The target is a maximum zone-centre phonon frequency without LO shift of 260.79 cm⁻¹, within 10.00 cm⁻¹. There are 13 crystals of space group P3m1 to choose from. Each is calculated in turn with r2SCAN in GPAW. The candidates and their known mean atomic masses are listed below.

```
candidate   mean atomic mass (u)
MgSiP2                        29
Ga2InAs3                      80
Zn2HgTe2S                    103
MgSiAs2                       51
Zn2Hg2SeS3                    88
MgHg2S3                       87
GaBP2                         36
ZnCd2Te2Se                   104
MgZnSeS                       50
CdHg2Te3                     149
Al3Ga3As5P                    58
MgCdHgTe3                    120
MgSiSb2                       74
```

Among crystals of space group P3m1, a higher mean atomic mass mostly goes with a lower maximum zone-centre phonon frequency without LO shift. This follows from earlier results and guides the search.

First, Al3Ga3As5P is calculated. The result is 439.86 cm⁻¹. Too high. A crystal with a higher mean atomic mass is next. Zn2HgTe2S has 103 u and gives 302.19 cm⁻¹. By a linear estimate, the target needs a mean atomic mass of about 117 u. Among the remaining crystals, MgCdHgTe3 is closest at 120 u. Its result is 254.31 cm⁻¹. This matches the target of 260.79 cm⁻¹. The search stops with this crystal.